Effective hole mass across crystals that contain germanium: finding a match to the target

Here 13 crystals that contain germanium are screened for an effective hole mass of 0.9 mₑ, with a tolerance of 0.1 mₑ, by calculating one candidate after the other with LDA in GPAW. From earlier calculations, the minimum direct gap of each candidate is already known:

| candidate | minimum direct gap (eV) |
|---|---|
| Ge3SnO8 (C2/m) | 1.471 |
| GeS2 (P3_221) | 1.687 |
| Mg2SiGeN4 (Pc) | 3.896 |
| HfGeO4 (Cmmm) | 1.597 |
| TiGeSn2O8 (Cmm2) | 2.140 |
| Hf2GeN4 (R3m) | 0.716 |
| Si7Ge3 (Cm) | 0.799 |
| GeSe2 (P3_221) | 1.002 |
| HfSiGe2O8 (Cmm2) | 2.401 |
| GePbTeSe (R3m) | 0.317 |
| SiGeO4 (Cmmm) | 3.206 |
| HfNiGe (half-Heusler) | 1.178 |
| HfSiGePbO8 (P-1) | 1.387 |

The choice of candidates is guided by earlier results for crystals that contain germanium, in which a larger minimum direct gap has mostly gone together with a larger effective hole mass. The search begins with GePbTeSe, for which the effective hole mass is 0.1 mₑ. As the result lies below the target, the search continues with GeS2, where the minimum direct gap is larger at 1.687 eV, and obtains 0.8 mₑ. That matches the target of 0.9 mₑ, and the search ends after two runs.